## Searching crystals that contain potassium for a target formation energy

Using PBE+D3 in CP2K, the formation energy is calculated candidate by candidate until one of the 11 crystals that contain potassium comes within 0.0200 eV/atom of −1.8617 eV/atom. The table below lists the mean nearest-neighbour distance of each candidate, taken from earlier calculations.

```
candidate,structure,mean nearest-neighbour distance (Å)
K5LiSe3,P-62m,2.95
KIO3,P1,2.08
KIO3,R3m,2.12
KNaAgI3,Pmm2,3.07
K2IBr,P4/mmm,3.61
KInSe2,I-42d,2.78
KBrO3,R3m,1.96
K5NaSe3,P-62m,3.11
K4HI3,P4/mmm,3.16
KLiAgI3,Pmm2,2.94
K5AgSe3,P-62m,3.00
```

Guided by earlier results for crystals that contain potassium, the search assumes that a larger mean nearest-neighbour distance mostly means a lower formation energy.

The search begins with K5NaSe3, which gives −0.9814 eV/atom.

Too high. The search turns to K2IBr, whose mean nearest-neighbour distance of 3.61 Å is larger, and finds −1.8678 eV/atom.

That makes it the crystal sought, and the search stops after two runs.